## Finding the thickness of a film with (10-10) faces that gives MoN (P6_3/mmc) a set work function

Goal: a work function of 4.69 eV ± 0.01 eV for MoN (P6_3/mmc), by varying the thickness of a film with (10-10) faces. Calculations: PBE, CP2K. Only the settings 5, 7.4, 9.9 and 12.4 Å are available for runs.

The first run, at 5 Å, gives 4.50 eV. With the extreme setting the value is too low, which leaves settings on one side only. 9.9 Å comes next and gives 4.69 eV. This matches 4.69 eV within the tolerance. The search ends after two runs.